**Finding the share of Se replaced by Te at which GeSnSe4 (single layer) reaches a given density of states near the Fermi level**

At what share of Se replaced by Te does the density of states near the Fermi level of GeSnSe4 (single layer) reach 0.62 states/eV per atom, to within 0.02 states/eV per atom? We answer this with calculations using PBE in GPAW. In this exercise the calculations can be carried out only at the settings 25, 50, 75 and 100 %, so the answer must be chosen from among these values.

We begin at 100 % and obtain 0.67 states/eV per atom. The value from the first run, made at an extreme setting, is too high. Because no setting lies further out on that side, the search must turn toward the others, and the next run, with 50 %, gives 0.44 states/eV per atom.

Since the target falls between the values at 50 % and 100 %, we try 75 %, a setting in between, and obtain 0.61 states/eV per atom. The result is within the tolerance of the target, so we stop here, having made three runs. To hit 0.62 states/eV per atom exactly, interpolation between the runs suggests a setting of about 79.2 %.